### Reaching a set density in LaYAl2O6 (R32) by varying the biaxial strain in the (0001) plane

Goal: find the biaxial strain in the (0001) plane at which LaYAl2O6 (R32) has a density of 5.70 g/cm³ (±0.02 g/cm³). All runs used PET-OMat-S in UPET. Runs are only available at -2.4, -1.2, 0, +1.2 and +2.4 %.

Starting at 0 %: 5.81 g/cm³.

Stretching a crystal usually lowers its density. With the current value too high, that points to +2.4 %, and the run there gives 5.61 g/cm³.

The last two runs, joined by a straight line, put the target near +1.3 %. The closest available, +1.2 %, gives 5.71 g/cm³.

That is within the tolerance, so the search stops here.